## Which share of Se replaced by S brings the volume per atom of GaCuSe2 (P4/mmm) to its target value

We have been determining, by calculation with PBEsol in GPAW, which share of Se replaced by S gives GaCuSe2 (P4/mmm) a volume per atom of 17.014 Å³ to within 0.100 Å³. The set of settings we were able to run comprises 0, 25, 50, 75 and 100 % and nothing else.

The first run, at 75 %, gave 16.117 Å³. The result lay too low. To learn which way to move, we ran a second calculation at 100 %, giving 15.446 Å³.

From a linear estimate based on the last two runs we expected the target at about 42 %, so we ran at 50 %, the closest setting available, and obtained 16.667 Å³. Drawing a straight line through the two most recent results puts the target near 36 %. We therefore chose 25 %, which is as close as the settings allow, and found 17.285 Å³. With the neighbouring settings 25 % and 50 % bracketing the target of 17.014 Å³ but neither result within the tolerance, the search concluded without success. Of the two, 25 % came nearest, at 17.285 Å³. Linear interpolation between them gives an estimate of about 36 %.